For AlB3As2N6 (P3m1), we look for the pressure at which the volume per atom equals 10.2 Å³ within a tolerance of 0.1 Å³. The answer is found by running GFN1-xTB calculations in tblite at several settings. The settings available for runs are 0, 1, 2 and 4 GPa, and each run uses exactly one of them.

The first run, at 0 GPa, gives 10.7 Å³. The result up to here was too high. Given that pressure lowers the volume per atom, the appropriate next setting was 2 GPa, and it gave 10.1 Å³. The result falls within the tolerance around the target 10.2 Å³, which ended the search after two runs. An interpolation between the runs places the setting for exactly 10.2 Å³ at about 1.67 GPa.